At which biaxial strain in the (111) plane does the volume per atom of SrSnO3 (cubic perovskite) reach 13.70 Å³, within 0.04 Å³? Calculations with SG4 in VASP are used to answer this question. Within this study, a crystal can be computed at -1.5, 0, +1.5 and +3 % only.

An initial run is made at 0 %, and it gives 13.43 Å³. It is well established that stretching a crystal usually gives it more volume. As the current result was too low, the setting +3 % was the sensible next choice, and it returned 13.96 Å³. On a linear estimate from the last two runs, the target lies near +1.5 %. The nearest setting on offer is +1.5 %, with a result of 13.69 Å³. With this result inside the tolerance, the search is complete after three runs.